Sought: the share of Ge replaced by Si that gives SrGaGeH (P3m1) a volume per atom of 18.425 Å³ ± 0.020 Å³. Method: PBEsol. Program: GPAW 26.7.0. Calculations are available only at 0, 33.3, 66.7 and 100 %.

An initial calculation at 100 % gives 18.276 Å³. The value from the first run, taken at the outermost setting, was too low. This left one side of the range open, and 66.7 % was tried next, with the result 18.427 Å³.

This is within the tolerance of the target, and the search ends. An interpolated estimate of the setting for exactly 18.425 Å³ is 67.1 %.